To find which of 12 crystals of space group P-3m1 reaches a minimum direct gap of 0.9 eV within 0.1 eV, we ran LDA calculations in GPAW 26.7.0, one candidate at a time. Structure relaxation had been done in advance, with r2SCAN. The table below gives the known mean atomic mass of each candidate.

| candidate | mean atomic mass (u) |
|---|---|
| NaLi2LaBi2 | 99.0 |
| BaHfN2O8 | 39.3 |
| SrCa2As2 | 63.5 |
| LaLuAl2O6 | 46.4 |
| BaHfSb2O8 | 57.3 |
| BaHfAs2O8 | 49.5 |
| Sr2CaSe3 | 75.4 |
| Sr2CaS3 | 51.9 |
| ScGa2InO6 | 39.5 |
| Y2O3 | 45.2 |
| BaHfP2O8 | 42.1 |
| SrCa2P2 | 45.9 |

Earlier results had shown that, for crystals of space group P-3m1, the mean atomic mass and minimum direct gap mostly move in opposite directions, a higher mean atomic mass going with a smaller minimum direct gap. This informed the choice. A first calculation for SrCa2P2 gave 1.8 eV. Since the result was too high, we chose BaHfSb2O8, with a higher mean atomic mass (57.3 u). Its result was 2.5 eV. For BaHfSb2O8, the value moved away from the target, which showed that the mean atomic mass was not the only factor. We carried on with the search. Since the result was too high, we chose Sr2CaSe3, with a higher mean atomic mass (75.4 u). Its result was 2.7 eV. Sr2CaSe3 did not follow the rule of thumb: its result lay further from the target. The mean atomic mass was not all that mattered, so we kept going. Since the result was too high, we chose NaLi2LaBi2, with a higher mean atomic mass (99.0 u). Its result was 0.9 eV. The target was met by NaLi2LaBi2 at 0.9 eV.